The question here is which of 10 crystals with the wurtzite structure has an elastic constant C12 of 75.7 GPa, within 3.0 GPa, where the elastic constant C12 is calculated with PET-MAD-S 1.6 in UPET one candidate at a time. Below is the volume per atom of every candidate as obtained in earlier calculations.

\begin{tabular}{lr}
\hline
candidate & volume per atom (Å³) \\
\hline
CdSe & 28.8 \\
CdTe & 35.2 \\
CdS & 25.4 \\
TaN & 12.9 \\
InSb & 35.0 \\
SiC & 10.4 \\
BeSe & 17.3 \\
AlN & 10.4 \\
InAs & 28.4 \\
WP & 16.2 \\
\hline
\end{tabular}

For crystals with the wurtzite structure, earlier results suggest that the volume per atom and the elastic constant C12 mostly move in opposite directions, so those with a larger volume per atom tend to have a lower elastic constant C12. This guides the choice. A first calculation for InAs gives an elastic constant C12 of 41.7 GPa. Below target. The next choice is CdS, with a smaller volume per atom of 25.4 Å³. Its result is 54.7 GPa. Because the result is too low, we choose BeSe next, whose volume per atom of 17.3 Å³ is smaller. Its value is 45.6 GPa. Contrary to the rule of thumb, BeSe takes us further from the target, which shows that the volume per atom alone does not decide the outcome. We carry on from here. Because the result is too low, we choose TaN next, whose volume per atom of 12.9 Å³ is smaller. Its value is 213.9 GPa. Fitting a straight line through the two most recent results gives a volume per atom of about 16.5 Å³, and the nearest remaining candidate, WP at 16.2 Å³, yields 75.8 GPa. This crystal therefore fulfils the search, which ends after five runs.